Which of 9 sheets that contain titanium has an ionisation energy of 5.676 eV, within 0.030 eV? I calculate the ionisation energy candidate by candidate with rev-vdW-DF2 in VASP 6.6.1.

Known values of the band gap, from earlier calculations, for each candidate:

```
candidate              form  band gap (eV)
Hf4TiSnS12     single layer            0.5
Ti2Tl2AsPSe10  single layer            0.9
TiNiCl6        single layer            1.2
ZrHf2TiSe8     single layer            0.1
TiGeO3         single layer            1.8
TiMnI6         single layer            0.3
Hf2TiSe3S3     single layer            0.2
HfTiSe2S2      single layer            0.0
TiZnAs2S8          2 layers            0.3
```

Earlier results for sheets that contain titanium show that those with a larger band gap mostly have a higher ionisation energy. I use this to guide the choice of the next candidate.

For the first candidate, TiZnAs2S8, the result is 6.083 eV. Too high. The next candidate has a smaller band gap: HfTiSe2S2 (0.0 eV). The result is 5.662 eV. That matches the target of 5.676 eV within the tolerance, and I stop after two runs.